# Searching crystals of space group P2/m that contain sulfur for a target lattice parameter a

Among 9 crystals of space group P2/m that contain sulfur, one with a lattice parameter a within 0.040 Å of 6.576 Å is sought. Calculations with r2SCAN+D3(BJ) in GPAW are run for one candidate at a time. Below, each candidate is shown with its mean atomic mass, which is available in advance.

```
candidate  mean atomic mass (u)
TaReW2S8                   82.6
TaSnS4                     71.3
HfSnTe2S2                 102.8
Hf3NbS8                    73.7
AlCdS2Cl                   47.8
TaNb2ReS8                  67.5
TiPtTe2S2                  93.7
HfSeS                      96.5
Sn2Se3S                    84.4
```

Earlier results for crystals of space group P2/m that contain sulfur show that those with a higher mean atomic mass mostly have a larger lattice parameter a. This guides the choice of candidates.

Starting with TaNb2ReS8, the calculation gives 5.731 Å. Since the value is below the target, a candidate with a higher mean atomic mass is chosen: Sn2Se3S, at 84.4 u. Its result is 6.543 Å. This is the crystal that was looked for, so the search ends here.